On the strain along [11-20] under uniaxial stress at which InSe (P6_3/mmc) attains a set uniaxial stress

Target: a uniaxial stress of -0.5 GPa for InSe (P6_3/mmc), within 0.1 GPa, reached by adjusting the strain along [11-20] under uniaxial stress. Each run is an rVV10 calculation in the unnamed code. The available settings are limited to -1, -0.5, +0.5 and +1 %.

First, +1 % is tried, giving 0.5 GPa. So far the result is too high. It is known that more stretching needs more tensile stress. The next setting was therefore +0.5 %, which gave 0.2 GPa. A linear estimate from the last two runs puts the target near -0.67 %. The closest setting available is -0.5 %, which gives -0.2 GPa. A straight line through the last two runs reaches the target at about -1.25 %. The nearest available setting, -1 %, gives -0.5 GPa. The target is reached within the tolerance, and the search is stopped.